To establish the pressure that gives Ga4C (P-43m) a density of 6.72 g/cm³, within 0.02 g/cm³, a series of PET-OMAD-S calculations is run in UPET 0.3.1. Calculations are available only at 0, 2, 4, 6 and 8 GPa.

The search begins at 4 GPa, where the result is 6.55 g/cm³. So far the result is too low. It is known that pressure raises the density. The search therefore moves to 8 GPa, and the result there is 6.78 g/cm³. The target lies between the results at 4 GPa and 8 GPa, so the next run is made at 6 GPa, between the two. It gives 6.67 g/cm³. Between the neighbouring settings 6 GPa and 8 GPa the result passes through 6.72 g/cm³, but neither setting gives a value within the tolerance. The closest result, 6.67 g/cm³, belongs to 6 GPa. A linear estimate places the target at about 6.9 GPa.